The question addressed here is what share of P replaced by As gives Al2GaP3 (Imm2) a density of 3.580 g/cm³, to within 0.080 g/cm³. Each step is a calculation with PBE, carried out in the unnamed plane-wave code. The available settings are limited to 0, 33.3, 66.7 and 100 %.

The first run, at 33.3 %, gives 3.318 g/cm³.

Being too low, the first result leaves the direction open. A second run at 66.7 % returns 3.724 g/cm³. The settings 33.3 % and 66.7 % are adjacent, and their results bracket 3.580 g/cm³. Neither is close enough, so no setting is accepted. The nearest result is 3.724 g/cm³, from 66.7 %, and a straight line between the two points crosses the target at about 55 %.